Of 12 crystals of space group Imm2, one is sought whose maximum zone-centre phonon frequency without LO shift comes to 163 cm⁻¹, within 10 cm⁻¹. Each candidate is calculated in turn with PET-OMat-S in UPET 0.3.1. Earlier calculations give the volume per atom of each candidate:

| candidate | volume per atom (Å³) |
|---|---|
| AlGa4SbAs4 | 24.9 |
| ZnCdHgTe3 | 34.1 |
| ZrMo2CN2 | 11.1 |
| Al5As3P2 | 22.4 |
| ZrHf4C2N3 | 12.1 |
| Ga3As2P | 22.8 |
| TiTaVSi3 | 16.1 |
| VNiCu | 11.8 |
| Si4GeSn5 | 28.2 |
| Sc2GeTe3Se | 28.2 |
| HfWN2 | 11.1 |
| LaCeAl2Si2 | 22.2 |

For crystals of space group Imm2, earlier results link a larger volume per atom to a lower maximum zone-centre phonon frequency without LO shift in most cases. The choice of the next candidate follows this trend.

The search starts with Ga3As2P, which gives 339 cm⁻¹. Since the value lies above the target, ZnCdHgTe3 is chosen next for its larger volume per atom of 34.1 Å³. It yields 164 cm⁻¹. Its result meets the target of 163 cm⁻¹ within the tolerance, and the search among the crystals ends.